We search 14 crystals that contain antimony for one with a density of 5.638 g/cm³ to within 0.080 g/cm³, computing each candidate in turn with PBE in VASP.

Known values of mean atomic mass for the candidates are as follows.

```
candidate       structure  mean atomic mass (u)
Ga2SbAs              Ima2                    84
Li3Ni2SbO6           C2/c                    30
In8SbP7                Cm                    79
BiSbTe2Se              Cm                   133
Y2TaSbO8               P2                    51
SbAs3                R-3m                    87
AlGa2InSb4           P3m1                    96
Ba4BiSb              I4mm                   147
Ge2BiSbTe4Se           Cm                   118
Cd3SbP               Cmme                    98
LiLa2NiSb4          P-4m2                   104
AlSb          zinc blende                    74
Al2In2SbAs2P           Pm                    73
AlSb2As3            I-4m2                    83
```

The choice of the next candidate follows a trend seen in earlier results for crystals that contain antimony: a higher mean atomic mass mostly accompanies a higher density.

1. The first candidate is Ge2BiSbTe4Se, with a density of 6.092 g/cm³.
2. Too high: the next candidate needs a lower mean atomic mass. LiLa2NiSb4, at 104 u, yields 6.862 g/cm³.
3. The result for LiLa2NiSb4 moved away from the target, against the rule of thumb, so mean atomic mass does not account for everything. To lower the result, the search moves to a lower mean atomic mass with Al2In2SbAs2P (73 u), which gives 4.495 g/cm³.
4. A straight line through the last two results puts the target at a mean atomic mass of about 88 u. Of the remaining candidates, SbAs3 comes nearest (87 u) and gives 5.667 g/cm³.

No further candidates need to be examined, since this crystal meets the tolerance.